Search over biaxial strain in the (0001) plane for a target density of Hf3SnS8 (P-3m1)

The question addressed is at which biaxial strain in the (0001) plane the density of Hf3SnS8 (P-3m1) reaches 5.70 g/cm³, within 0.01 g/cm³. This is answered by PBE+D3(BJ) calculations in VASP. Calculations can be carried out only at the following settings: 0, +1, +2 and +3 %.

A first run was made at 0 %, giving 5.79 g/cm³. The result so far is too high. Given that stretching a crystal usually lowers its density, the appropriate next setting is +2 %, and the value obtained with it is 5.62 g/cm³. Drawing a straight line through the last two results gives about +1.1 % for the target. At +1 %, the nearest setting available, 5.70 g/cm³ was found. The result lies within the tolerance of the target, and no further runs are made. In total, three runs were required.

All runs described above are listed below in the order in which they were carried out.

```
strain (%)  density (g/cm³)
0                      5.79
2                      5.62
1                      5.70
```